### A search over pressure for a chosen mean nearest-neighbour distance of Al7NiPt2Ru4 (P4mm)

This search concerned the pressure needed for Al7NiPt2Ru4 (P4mm) to reach a mean nearest-neighbour distance of 2.5428 Å, within 0.0010 Å. The mean nearest-neighbour distance was calculated with r2SCAN, using GPAW. Only the settings 0, 2, 4 and 6 GPa were available for the runs.

The search began at 0 GPa, which gave 2.5579 Å. At this stage the result was too high. It is known that pressure usually brings the atoms closer together, so the search moved to 2 GPa. There the value was 2.5504 Å. Drawing a straight line through the last two results placed the target near 4.0 GPa. The closest setting available was 4 GPa, and it gave 2.5432 Å. Since this fell within the tolerance, the search stopped after three runs.